## In search of the right pressure: the mean nearest-neighbour distance of Lu2TlAg (Heusler)

At which pressure does the mean nearest-neighbour distance of Lu2TlAg (Heusler) reach 3.071 Å, within 0.003 Å? Calculations with PBEsol in GPAW are used to answer this question. Within this study, a crystal can be computed at 0, 1.5, 3, 4.5 and 6 GPa only.

At 0 GPa, the starting point, the calculation returns 3.106 Å. It is well established that pressure usually brings the atoms closer together. As the current result was too high, the setting 3 GPa was the sensible next choice, and it returned 3.070 Å. The value is acceptably close to 3.071 Å, and no further runs are required. Between the runs, the value should pass through exactly 3.071 Å at approximately 2.92 GPa.